## Reaching a chosen minimum direct gap in Ag2GeS3 (Cmc2_1) by adjusting biaxial strain in the (100) plane

Calculations with evGW0@r2SCAN in VASP are used to determine the biaxial strain in the (100) plane at which the minimum direct gap of Ag2GeS3 (Cmc2_1) comes to 1.925 eV, within a tolerance of 0.009 eV. Before these calculations, the crystal structures had been relaxed with a different method, namely HSE06. The calculations, however, can only be carried out at 0, +0.8, +1.6 and +2.4 %, and at no other settings.

We begin at +1.6 %, where the calculation yields 1.859 eV. This is too low, and a single run does not tell us which way to move, so a second run is made at +0.8 %. It gives 1.906 eV. Moving further in the same direction, to 0 %, follows from the last step having come up short. The result there is 1.951 eV. The search ends without a suitable setting. The results for the neighbouring settings 0 % and +0.8 % lie on either side of the target of 1.925 eV, but neither falls within the tolerance. The closer of the two is +0.8 %, with 1.906 eV, and a straight line between the two results would reach the target at about +0.46 %.